# Screening crystals that contain caesium for a wanted value of the refractive index

Which of 9 crystals that contain caesium has a refractive index of 1.72, within 0.01? The refractive index is calculated for one candidate at a time with PBE in the unnamed code. The band gap of each candidate is known from earlier calculations and is listed in the table below.

```
candidate             band gap (eV)
Cs3RbPt2Cl12 (P-4m2)            2.0
Cs2HgPdCl6 (I4/mmm)             1.3
Cs2YAgF6 (Fm-3m)                3.4
Cs2Rb3KBr6 (Cmmm)               4.0
Cs2SnCl6 (Fm-3m)                2.7
CsRb3K2Br6 (Cmmm)               3.9
Cs4TiGeCl12 (R-3m)              2.3
Cs2ZrCl6 (Fm-3m)                3.7
CsGaF4 (I-4m2)                  5.6
```

The choice of candidates is guided by a trend seen in earlier results for crystals that contain caesium: where the band gap is larger, the refractive index is mostly lower. Candidate 1 is Cs2YAgF6, giving 1.56. The value is too low, so the search turns to a smaller band gap: Cs4TiGeCl12, at 2.3 eV, gives 1.68. The straight line through the two latest results reaches the target at a band gap near 1.9 eV, so Cs3RbPt2Cl12, at 2.0 eV the nearest remaining choice, is calculated next. It gives 1.72. This crystal is the one that was looked for, so the search ends here.